Calculations with PBEsol in the unnamed plane-wave code are used to find the share of Al replaced by Ga at which Al2O3 (R-3c) attains a band gap of 3.652 eV, to within 0.100 eV. Runs can be carried out at 0, 25, 50, 75 and 100 %, and at no other setting.

The first run, at 0 %, gives 6.030 eV.

The value from the first run, made at the end of the available range, is too high. The search accordingly moves to the settings that remain on one side, beginning with 50 %, which gives 3.893 eV.

The value moved toward the target without reaching it, and the search continues further at 75 %, which gives 3.317 eV.

No available setting meets the target within the tolerance. The target of 3.652 eV lies between the results for the neighbouring settings 50 % and 75 %, but neither result is close enough. The nearest is 50 %, with 3.893 eV, and a linear interpolation between the two reaches the target at about 60 %.